### Finding a crystal with a given minimum direct gap among crystals that contain oxygen

The question here is which of 10 crystals that contain oxygen has a minimum direct gap of 8.7 eV, to within 0.4 eV. We calculate the minimum direct gap for one candidate at a time with DD-r2SCANH in VASP. Before these calculations, all structures had been relaxed using r2SCAN+rVV10. The following table lists the candidates together with their mean atomic mass, known beforehand.

| candidate | mean atomic mass (u) |
|---|---|
| CO2 (rutile) | 15 |
| CuCNO (Cm) | 26 |
| MgSn3O4 (Amm2) | 56 |
| AgCNO (Cm) | 37 |
| CO2 (Cmce) | 15 |
| NaCNO (Cm) | 16 |
| CO2 (Pbcn) | 15 |
| ZnSn3O4 (Amm2) | 61 |
| SnO (Pmn2_1) | 67 |
| GePb5O8 (P-1) | 88 |

In earlier work on crystals that contain oxygen, the minimum direct gap has generally been smaller where the mean atomic mass is higher, so we pick candidates with that in mind.

The search begins with GePb5O8, giving 3.8 eV. Since the value is too low, a crystal with a lower mean atomic mass comes next. That is ZnSn3O4, at 61 u, and it yields 3.1 eV. The result for ZnSn3O4 has moved away from the target, against the rule of thumb, so the mean atomic mass is clearly not all that counts. The search continues. Since the value is too low, a crystal with a lower mean atomic mass comes next. That is CuCNO, at 26 u, and it yields 5.4 eV. This is below the target, so we move to a crystal with a lower mean atomic mass, namely CO2 (rutile) (15 u), which gives 12.3 eV. The linear estimate from the last two results is a mean atomic mass of about 21 u. The closest remaining candidate is NaCNO, at 16 u, which gives 8.9 eV. With 8.9 eV, NaCNO meets the target of 8.7 eV, after five runs in total.